Target for MoS2 (R3m): transverse strain of -0.52 %, tolerance 0.05 %. The setting varied is strain along [1-100] under uniaxial stress. Calculations use rVV10 in VASP. Runs are possible only at -2, -1, +1 and +2 %.

Run 1: -2 %, result 0.46 %. As a crystal that is stretched in one direction usually shrinks across it, a value that is too high calls for a step toward -1 %. That run gives 0.21 %. Drawing a line through the last two results gives about +1.9 %. At +2 % the result is -0.52 %. -0.52 % at +2 % is within tolerance. Search closed after three runs.